The lattice parameter a of Sr2ScS3F (I4mm) depends on the pressure. Using PBE in VASP 6.6.1, we search for the setting that brings it to 4.959 Å, within 0.007 Å. Runs are available at 0, 1.5, 3 and 4.5 GPa and at no other settings.

The run at 0 GPa serves as a starting point and gives 5.004 Å. It is known that pressure usually shortens the lattice parameters. With the present value too high, the search therefore continues with 1.5 GPa, and the result is 4.955 Å. This result lies within the tolerance of the target, and the search ends here. By interpolation, the setting giving exactly 4.959 Å is about 1.38 GPa.